## Which thickness of a film with (10-10) faces gives ZnSe (wurtzite) the wanted minimum direct gap

The aim is to find the thickness of a film with (10-10) faces at which ZnSe (wurtzite) has a minimum direct gap of 1.592 eV, to within 0.030 eV. Calculations use PBEsol in Quantum ESPRESSO 7.5. The available runs cover 3.5, 6.9, 10.4 and 13.8 Å and no other settings.

At 6.9 Å, the first result is 1.847 eV. Too high, but a single run does not tell us the direction. At 13.8 Å the result is 1.597 eV. This is within the tolerance, so the search stops here.